### A search among crystals of space group Cmmm for a given formation energy

The goal is a formation energy of −1.301 eV/atom, within 0.050 eV/atom. We test 14 crystals of space group Cmmm one by one, using PET-OMAD-S in UPET. The table lists the mean atomic mass of each candidate, which is already known.

```
candidate  mean atomic mass (u)
Cd4TeSeS2                    90
TaWSi4                       80
CsAsBr4                      88
YSc6InN8                     37
Y2ScAlN4                     38
HfWS4                        82
ZrNb5N6                      53
ZrHfS4                       66
Al3Rh2Ir                     80
TaNbW12                     177
NbSbS4                       57
NbWSi4                       65
Rb6BrCl5                     64
VWSi4                        58
```

Earlier results for crystals of space group Cmmm show that a higher mean atomic mass mostly goes with a higher formation energy. This guides the choice.

First, NbWSi4: the formation energy is −0.504 eV/atom. Too high, so a crystal with a lower mean atomic mass is tried: YSc6InN8, at 37 u, which gives −1.748 eV/atom. By a straight line through the last two points, the target lies near a mean atomic mass of 47 u. We take ZrNb5N6, with 53 u, and obtain −1.314 eV/atom. The result is close enough to −1.301 eV/atom, so this is the crystal looked for.